At which strain along [001] under uniaxial stress does the volume per atom of TiWO4 (Cmmm) reach 10.821 Å³, within 0.004 Å³? I answer this with PET-OMAD-S calculations in UPET. I can only run the calculations at 0, +0.75, +1.5 and +2.25 %, so the answer must be picked from these settings.

Starting at 0 %, I obtain 10.735 Å³.

With the value too low, I look at what we know: stretching a crystal usually gives it more volume. This points me to +1.5 %, and that run gives 10.796 Å³.

By a straight line through the two most recent points, the target lies at about +2.11 %. At +2.25 %, the closest setting I can use, I get 10.824 Å³.

Close enough: the search finishes here, after three runs in total.